Among 10 crystals of two elements, I searched for one with a minimum direct gap of 4.5 eV, within 0.1 eV. The calculations used RPBE in GPAW, one candidate per run. The crystal structures had been relaxed beforehand with PBE+D3(BJ), a different method from the one used here.

Below is the mean atomic mass of each candidate, known before the search.

| candidate | structure | mean atomic mass (u) |
|---|---|---|
| WS2 | P6_3/mmc | 83 |
| Bi2Se3 | R-3m | 131 |
| NbF5 | I4/m | 31 |
| SnSe2 | CdI2 type | 92 |
| TiCl4 | C2/c | 38 |
| ZrS2 | CdI2 type | 52 |
| HfS2 | CdI2 type | 81 |
| MoS2 | P6_3/mmc | 53 |
| Nb2O5 | Pmmn | 38 |
| Nb2O5 | Pbam | 38 |

The choice was guided by earlier results for crystals of two elements. In those, a higher mean atomic mass mostly came with a smaller minimum direct gap.

The first candidate is TiCl4. Its minimum direct gap comes out as 2.5 eV. Too low, so I picked NbF5, whose mean atomic mass is lower at 31 u. Its result is 4.5 eV. That matches the target of 4.5 eV. The search ends with this crystal, after two runs.